The question is at which biaxial strain in the (110) plane the density of SrAl4 (I4/mmm) reaches 2.93 g/cm³, within 0.01 g/cm³. Calculations with PET-MAD-S 1.6 in UPET 0.3.1 are used to answer it. Calculations could be carried out only at the following settings: -1.5, 0, +1.5 and +3 %.

At −1.5 %, the result was 2.98 g/cm³. Since the value so far is too high and stretching a crystal usually lowers its density, the search continued with +1.5 %. This run gave 2.87 g/cm³.

The last two results, joined by a straight line, indicate roughly −0.1 %. At 0 %, the closest setting, the result was 2.93 g/cm³. The result agrees with the target of 2.93 g/cm³ within the tolerance, so no further runs are needed. The search took three runs.